The goal here is to find the pressure at which LaNi5 (P6/mmm) has a lattice parameter a of 4.984 Å, within 0.009 Å. We answer this with SevenNet-l3i5, using SevenNet 0.13.0. The set of allowed settings is limited to 0, 4, 8 and 16 GPa.

A first calculation at 16 GPa yields 4.807 Å. To correct a value that is too low, we use the fact that pressure usually shortens the lattice parameters. This leads to 4 GPa, and the run gives 4.935 Å. The last two runs define a straight line, which crosses the target at about -0.6 GPa. At 0 GPa, the nearest available setting, the result is 4.987 Å. This meets the tolerance, and the search finishes.

Here is an overview of all the runs, given in the same order as they were made.

```
pressure (GPa),a (Å)
16,4.807
4,4.935
0,4.987
```